Among 15 crystals of space group R3m, one is sought whose volume per atom lies within 0.8 Å³ of 19.3 Å³. The volume per atom is obtained candidate by candidate from AM05 calculations in SIESTA. The candidates and their known mean atomic masses are listed here.

```
candidate	mean atomic mass (u)
SrCu4TeC	68.8
Mg2SeSO2	31.9
MgSnN2	42.8
Cu3TeS3Cl	56.2
VPO3	26.0
GeSn3O8	46.4
Cd2TeSe	107.8
Nb3VWC5	57.4
Cd4Te3Se	113.9
Zn2TeSe	84.3
Ga4SbAs2P3	64.3
ZnCdSe2	83.9
ZnCd2HgSe2S2	89.1
Mg3Cd4Se5S2	70.1
Hg2TeSe	151.9
```

In earlier results for crystals of space group R3m, those with a higher mean atomic mass have mostly shown a larger volume per atom. The search makes use of this.

The first calculation, for ZnCd2HgSe2S2, yields 25.9 Å³. The result exceeds the target. The next candidate is therefore Cu3TeS3Cl, whose mean atomic mass is lower at 56.2 u, and it yields 19.8 Å³. The result falls within the tolerance of the target, so this is the crystal being sought.